**A target effective hole mass among crystals that contain sulfur**

The question here is which of 11 crystals that contain sulfur has an effective hole mass of 0.65 mₑ, within 0.02 mₑ. We calculate the effective hole mass for one candidate at a time, using rev-vdW-DF2 in CP2K 2026.2. Structural relaxation was done beforehand with r2SCAN. For each candidate, the band gap from earlier calculations is listed here.

```
candidate,band gap (eV)
Zn6Cd6TeSe2S9 (P31m),0.844
BaSnS2 (P2_1/c),1.702
MgSO4 (Cmcm),5.730
MgCd2HgS4 (I-42m),1.075
TaCu3Se2S2 (Cmm2),1.706
TaCu3S4 (P-43m),1.933
TaCu3Se3S (R3m),1.638
BaTiAg2S4 (I222),0.349
TaCu3SeS3 (R3m),1.821
MgZnSeS (P3m1),1.774
Zn6Cd6Te2SeS9 (P31m),0.563
```

For crystals that contain sulfur, earlier calculations show that the effective hole mass is mostly larger where the band gap is larger. We made use of this trend when choosing candidates.

First we calculate BaSnS2 and obtain 0.48 mₑ. To bring the value up, we take TaCu3S4, which has a larger band gap (1.933 eV). This gives 0.79 mₑ. Since the value is too high, the next choice is TaCu3Se2S2, with a smaller band gap of 1.706 eV. Its result is 0.64 mₑ. That matches the target of 0.65 mₑ, and the search stops after three runs.